**Screening crystals of space group P2/m by maximum zone-centre phonon frequency without LO shift**

Our search covers 9 crystals of space group P2/m. The target is a maximum zone-centre phonon frequency without LO shift of 281 cm⁻¹ with a tolerance of 20 cm⁻¹. Each step is one calculation with r2SCAN in the unnamed plane-wave code. We start from what is known. The following table lists the mean atomic mass of each candidate.

| candidate | mean atomic mass (u) |
|---|---|
| SrCu2N2 | 48.55 |
| Al5Ag | 40.46 |
| LiLaZrTiO6 | 38.09 |
| ZrHf3S8 | 73.60 |
| La4N3F3 | 65.47 |
| FeRuS4 | 47.53 |
| KLaZrTiO6 | 41.31 |
| NbWMo2 | 117.16 |
| Si3Ge | 39.22 |

For crystals of space group P2/m, earlier results suggest a pattern. Where the mean atomic mass is higher, the maximum zone-centre phonon frequency without LO shift is mostly lower. We let this guide the search.

1. We begin with KLaZrTiO6. Its maximum zone-centre phonon frequency without LO shift comes out as 804 cm⁻¹.
2. That is too high, so next we pick a crystal with a higher mean atomic mass: NbWMo2, at 117.16 u. It gives 259 cm⁻¹.
3. The result falls short of the target. So we look for a lower mean atomic mass and take ZrHf3S8, with 73.60 u. Its result is 412 cm⁻¹.

No crystal turned up this time. Taken together, the results and the search rule point to a mean atomic mass between 73.60 u and 117.16 u. Yet every candidate still untried lies outside that interval. So the search closes here, and the best result remains that of NbWMo2, with 259 cm⁻¹.